**Which of the crystals that contain boron has the density we are after**

The question was which of 14 crystals that contain boron has a density of 4.45 g/cm³, within 0.10 g/cm³. I calculated the density one candidate at a time with PBE in VASP.

The mean atomic mass was already known for every candidate, as listed below.

| candidate | structure | mean atomic mass (u) |
|---|---|---|
| Zr3TiB4 | P-6m2 | 45.6 |
| TiB2 | rutile | 23.2 |
| TiBH | Imma | 19.9 |
| Na3PdB | Pmm2 | 37.2 |
| InBSe2 | P-3m1 | 70.9 |
| B2F3 | R-3m | 15.7 |
| Cs2B | antifluorite | 92.2 |
| WB5 | P4/mmm | 39.6 |
| HfSi2B4 | P-62m | 39.7 |
| SrB2 | cubic Laves | 36.4 |
| AlIn2B2As | Cm | 58.9 |
| Zr4B | P6/mmm | 75.1 |
| BF | Cmme | 14.9 |
| Ti4B | I-43m | 40.5 |

For crystals that contain boron, previous results suggest that the mean atomic mass and the density mostly rise together. Candidates with a higher mean atomic mass should therefore have a higher density, and I chose on that basis.

The first candidate was BF, and its density came out as 2.40 g/cm³. With the result too low, Zr3TiB4 came next because of its higher mean atomic mass (45.6 u). It gave 5.82 g/cm³. Drawing a straight line through the last two points suggests a mean atomic mass of roughly 33.3 u. The closest remaining candidate is SrB2, at 36.4 u, which gave 4.46 g/cm³. This one fits, and the search ended after three runs.